Tuning Zr (bcc) to a chosen Fermi velocity by varying the pressure

For Zr (bcc), we look for the pressure at which the Fermi velocity comes to 4.186 ×10⁵ m/s within 0.004 ×10⁵ m/s. All runs use rSCAN and are done in VASP 6.6.1. Runs can be done at 0, 0.5, 1 and 1.5 GPa, but not at any setting in between or beyond.

At 0 GPa, the first result is 4.127 ×10⁵ m/s. The first run used the setting at one end of the range, and its value came out too low. That leaves only settings on one side, so the next run uses 1 GPa. It gives 4.185 ×10⁵ m/s. That meets the target of 4.186 ×10⁵ m/s. The search is complete after two runs.